### Density of Sn3PbSe4 (Pm-3m) versus share of Se replaced by S: search for a target value

The density of Sn3PbSe4 (Pm-3m) should reach 6.59 g/cm³, within 0.04 g/cm³. The share of Se replaced by S needed for this is found by r2SCAN+SOC calculations in VASP. Runs can be made at 0, 25, 50, 75 and 100 % and at no other settings.

The first run, at 75 %, gives 5.99 g/cm³. This lies below the target. To find the direction, a second run is made at 100 %, which gives 5.77 g/cm³. A straight line through the last two runs reaches the target at about 7 %. The nearest available setting, 0 %, gives 6.62 g/cm³. The result meets the target of 6.59 g/cm³ within tolerance, so the search stops here, after three runs.

The runs, listed in the order in which they were made:

```
share replaced (%)  density (g/cm³)
75                             5.99
100                            5.77
0                              6.62
```